The aim is a lattice parameter c of 20.158 Å (tolerance 0.020 Å) for CdPbSeS (R3m), to be reached by varying the pressure. Calculations use PET-OMat-S in UPET 0.3.1. Only the settings 0, 1, 2 and 4 GPa are admissible for the calculations.

At 0 GPa, the initial calculation yields 20.369 Å. The value obtained so far is too high. It is known that pressure usually shortens the lattice parameters, so the search moves to 1 GPa and obtains 20.256 Å.

Linear estimation from the two latest runs gives about 1.9 GPa. The nearest available setting is 2 GPa, which returns 20.148 Å. No further adjustment is required, as this result meets the tolerance.